**Finding a target isotopically pure lattice thermal conductivity at 300 K for SiC (wurtzite) by varying the pressure**

Our question is simple to state: what pressure brings the isotopically pure lattice thermal conductivity at 300 K of SiC (wurtzite) to 552 W/(m K), to within 7 W/(m K)? Calculations with PET-MAD-S 1.6+D3(BJ) in UPET will tell us. Runs are available at 0, 1.5, 3 and 6 GPa and at no other settings.

A first calculation at 1.5 GPa yields 581 W/(m K). That is too high. With one run we cannot yet tell which way to go, so we try 6 GPa next and get 684 W/(m K). Drawing a straight line through the last two results, we expect the target near 0.2 GPa. We run at 0 GPa, the closest setting we can use, and get 549 W/(m K). This result is close enough to the target, so the search stops after three runs.